Using GPAW with r2SCAN+D3(BJ), candidates from 14 crystals of three elements are calculated one by one until one has a Debye temperature of 316.1 K within 10.0 K. Known values of the mean nearest-neighbour distance, from earlier calculations, for each candidate:

| candidate | structure | mean nearest-neighbour distance (Å) |
|---|---|---|
| GaIn3Sb4 | Amm2 | 2.7313 |
| LiPSe2 | C2/m | 2.3828 |
| Li3BrCl2 | I4/mmm | 2.5173 |
| GaBP2 | P-4m2 | 2.1109 |
| LiPSe2 | Cc | 2.3746 |
| Cd2SeS | P-4m2 | 2.5734 |
| CsPbCl3 | cubic perovskite | 3.0483 |
| Zn2SeS | P-4m2 | 2.3561 |
| Na4HF3 | Pm-3m | 2.3053 |
| LiInTe2 | I-42d | 2.7508 |
| KNaTe | P4/nmm | 3.2307 |
| Zn4TeS3 | Amm2 | 2.3550 |
| LiZnAs | half-Heusler | 2.5380 |
| Na4H3F | Pm-3m | 2.3447 |

Among crystals of three elements, earlier results show that a larger mean nearest-neighbour distance mostly goes with a lower Debye temperature, and the choice follows this. For LiInTe2, the first candidate, the Debye temperature is 164.1 K. Since the result falls short of the target, LiPSe2 (C2/m) follows, with a smaller mean nearest-neighbour distance of 2.3828 Å, and yields 247.6 K. With the value too low, Na4HF3 is tried next for its smaller mean nearest-neighbour distance of 2.3053 Å. Result: 514.8 K. From the last two results, a straight line points to a mean nearest-neighbour distance near 2.3629 Å. Running Zn2SeS, at 2.3561 Å, gives 318.7 K. This is the crystal that was looked for. It meets 316.1 K, and the search needed four runs.